### Finding a suitable substitution energy among selenium-doped crystals

Among 15 selenium-doped crystals, we look for one with a substitution energy of 7.03 eV, within 0.30 eV. The substitution energy is calculated with HSE06 using the unnamed plane-wave code, for one candidate after another.

Each candidate's distance to the site's neighbours has been calculated before, and the values are summarised below.

```
candidate    crystal structure                             defect  mean distance to neighbours (Å)
MgTe                       R3m         Se-doped, cell of 42 atoms                            2.622
Cu2ZnSnS4                I-42m         Se-doped, cell of 32 atoms                            2.660
Ba2IrO4                 I4/mmm         Se-doped, cell of 35 atoms                            2.432
TiAl2O5                   Cmcm         Se-doped, cell of 48 atoms                            2.353
In7Sb2As5                 C2/m         Se-doped, cell of 28 atoms                            2.896
Ti2AlN                P6_3/mmc         Se-doped, cell of 32 atoms                            2.307
ZnO                  rock salt         Se-doped, cell of 54 atoms                            2.367
Ba2LaTaO6                  R-3         Se-doped, cell of 30 atoms                            2.702
MgCd2Hg2Te5              I-4m2         Se-doped, cell of 30 atoms                            2.710
GaTe                 rock salt         Se-doped, cell of 32 atoms                            2.829
ZrSiO4                I4_1/amd         Se-doped, cell of 48 atoms                            2.098
MgCd5S6                   P3m1         Se-doped, cell of 36 atoms                            2.635
SbS2                         –  Se-doped, sheet, cell of 30 atoms                            2.539
Sc2O3                     C2/m         Se-doped, cell of 45 atoms                            2.509
BeCd3S4                  P-43m         Se-doped, cell of 32 atoms                            2.285
```

Among selenium-doped crystals, earlier results show a general pattern: where the distance to the site's neighbours is larger, the substitution energy is mostly lower. This helps guide the search.

The search starts with Se-doped Cu2ZnSnS4, which gives 3.87 eV. Below the target: a smaller distance to the site's neighbours is needed, and Se-doped Ba2IrO4, at 2.432 Å, gives 2.65 eV. The rule of thumb does not hold for Se-doped Ba2IrO4, whose result lies further from the target. Clearly more than the distance to the site's neighbours counts here, and we continue. As the value falls short of the target, a crystal with a smaller distance to the site's neighbours is chosen next. This is Se-doped BeCd3S4, at 2.285 Å, and the result is 0.18 eV. Se-doped BeCd3S4 does not behave as the rule of thumb predicts, since its result moved away from the target. So other factors besides the distance to the site's neighbours play a part, and the search continues. As the value falls short of the target, a crystal with a smaller distance to the site's neighbours is chosen next. This is Se-doped ZrSiO4, at 2.098 Å, and the result is 6.89 eV. With this result the search ends: this crystal is the one that was looked for.